**A crystal with the wanted ionisation energy among films with (010) faces**

The target was an ionisation energy of 5.957 eV, within 0.100 eV. The candidates were 10 films with (010) faces. I calculated one at a time, with PBE in Quantum ESPRESSO 7.5. From earlier calculations, the candidates have the following band gaps.

```
candidate,crystal structure,film,band gap (eV)
YSc2N3(010),Immm,4.7 Å,0.5
AlIn3P4(010),Cm,6.2 Å,0.7
Ga5InAs6(010),Cm,12.4 Å,0.8
Na2PtO2(010),Immm,4.6 Å,0.2
La2LuYO6(010),Cm,5.7 Å,2.6
ZnSiN2(010),Pna2_1,6.3 Å,2.3
Sn2Pb3S5(010),C2/m,8.4 Å,1.1
Zn4SeS3(010),Cm,9.8 Å,2.2
AlGaInP3(010),Imm2,8.0 Å,1.3
Mg2CdHgTe4(010),Cm,4.7 Å,2.1
```

The choice follows a trend seen for films with (010) faces: where the band gap is larger, the ionisation energy is mostly higher too.

1. The first run was for AlIn3P4(010). It gave an ionisation energy of 5.359 eV.
2. That falls short. A crystal with a larger band gap should help, so I ran Sn2Pb3S5(010), whose band gap is 1.1 eV. It gave 4.523 eV.
3. The rule of thumb failed for Sn2Pb3S5(010). Its result moved away from the target, so band gap doesn't decide everything. The search went on. Being too low, this value points to a crystal with a larger band gap. Mg2CdHgTe4(010), with 2.1 eV, is calculated next and gives 5.602 eV.
4. A linear estimate from the last two results points to a band gap near 2.4 eV. The closest remaining candidate is ZnSiN2(010) (2.3 eV). The result was 6.050 eV.

The answer is ZnSiN2(010), with 6.050 eV. I needed four runs in total.